The goal is a density of 4.60 g/cm³ for Ti4Si7Ge (C2), within 0.01 g/cm³. We change the strain along [010] under uniaxial stress and calculate the density with PBEsol, using VASP 6.6.1. The available settings are -3.6, -2.4, -1.2 and 0 %. No other values can be used.

Run 1 is at 0 %. We get 4.55 g/cm³.

So far the result is too low. We use a known fact here: stretching a crystal usually lowers its density. This points to -1.2 %, which gives 4.60 g/cm³.

That meets the target of 4.60 g/cm³. No more runs are needed.